This search goes through 14 crystals that contain magnesium to find one whose band gap is 3.382 eV, within 0.200 eV. Candidates are run one at a time with r2SCAN in the unnamed code.

We start from the formation energy of the candidates, taken from earlier calculations and collected in the table below.

| candidate | formation energy (eV/atom) |
|---|---|
| Mg6As3P (R-3m) | -0.621 |
| MgSc2GeO6 (P2_1/c) | -3.066 |
| Mg4BeSe5 (I-4) | -1.335 |
| Mg2BiSb3O12 (Cmm2) | -1.807 |
| MgHfF6 (R-3) | -3.995 |
| Mg2Sb (antifluorite) | -0.187 |
| Na2Mg2SbP (Cm) | -0.529 |
| MgZn2CdS4 (P3m1) | -1.094 |
| BaMgC4 (Cmmm) | 0.187 |
| SrMg2AsP (P4mm) | -1.016 |
| Mg4VO5 (I4/m) | -2.802 |
| MgCdO2 (I-42d) | -2.003 |
| Sr3MgNb2O9 (P-3m1) | -3.209 |
| MgGa2As2 (Cmmm) | 0.149 |

For crystals that contain magnesium, earlier results suggest that the band gap is mostly smaller when the formation energy is higher. The choice of candidates follows this trend. The search begins with MgHfF6, whose band gap is 8.370 eV. The target lies below this result, so the search continues with MgZn2CdS4, which has a higher formation energy of -1.094 eV/atom. It yields 2.193 eV. A straight line through the last two results puts the target at a formation energy of about -1.652 eV/atom. Of the candidates left, Mg2BiSb3O12 comes nearest (-1.807 eV/atom), and it gives 1.157 eV. Here the rule of thumb fails: the result for Mg2BiSb3O12 lies further from the target. The formation energy is only part of the picture, and the search continues. Since the value is too low, we pick Sr3MgNb2O9, whose formation energy is lower at -3.209 eV/atom. The calculation gives 3.280 eV. Since this matches 3.382 eV within the tolerance, the search ends with this crystal.